Goal: find, among 13 crystals of three elements, a crystal whose Young's modulus is within 9.0 GPa of 111.2 GPa. The Young's modulus of each candidate is calculated separately with PET-OMAD-S in UPET.

Earlier calculations already provide the mean nearest-neighbour distance for each candidate. These values are:

```
candidate              mean nearest-neighbour distance (Å)
MgHgTe2 (P-4m2)                                     2.7954
LaHfN2 (R-3m)                                       2.3398
Sn2SbCl (P-6m2)                                     3.0695
Mg4GeSn (P4/mmm)                                    2.8110
GeSeS (I2_12_12_1)                                  2.2840
Zn4Se3O (P-43m)                                     2.1884
VWC2 (P-6m2)                                        2.0372
ScTi6Mo (P-6m2)                                     2.8514
Al6Cu2Ir (P2/m)                                     2.4912
Ge2SnC (P-6m2)                                      2.1515
RbNbS3 (Amm2)                                       2.5025
AgPtRh3 (R3m)                                       2.6773
ZrAlAu (half-Heusler)                               2.7081
```

For crystals of three elements, earlier results indicate that the Young's modulus is mostly lower where the mean nearest-neighbour distance is larger. The choice of candidates follows this trend. For GeSeS, the first candidate, the Young's modulus comes out at 32.0 GPa. That is too low, so a crystal with a smaller mean nearest-neighbour distance comes next: Ge2SnC, with a mean nearest-neighbour distance of 2.1515 Å. It gives 133.4 GPa. Joining the last two results by a straight line gives a mean nearest-neighbour distance of roughly 2.1805 Å. Among those left, Zn4Se3O is nearest at 2.1884 Å. It yields 82.4 GPa. With three runs completed, the results and the guiding rule narrow the mean nearest-neighbour distance of the wanted crystal to the range from 2.1515 Å to 2.1884 Å. The candidate list contains no untried crystal in this range, so the search ends here. The nearest result was 133.4 GPa, for Ge2SnC.